We look for the biaxial strain in the (0001) plane at which InFe3O6 (R3) has a band gap of 0.473 eV. A difference of 0.006 eV is allowed. The runs use PBEsol in VASP 6.6.1. Only a fixed set of settings can be used. These are -1.5, 0, +1.5 and +3 %.

The first setting is +1.5 %. It gives 0.448 eV.

The value is too low. We do not yet know the direction, so a second run is made at 0 %. The result is 0.416 eV.

By a straight line through the last two runs, the target lies near +2.7 %. The nearest setting is +3 %. It yields 0.472 eV.

This is close enough to 0.473 eV. The search ends after three runs.

The next table gives every run from this text, from first to last.

| strain (%) | band gap (eV) |
|---|---|
| 1.5 | 0.448 |
| 0 | 0.416 |
| 3 | 0.472 |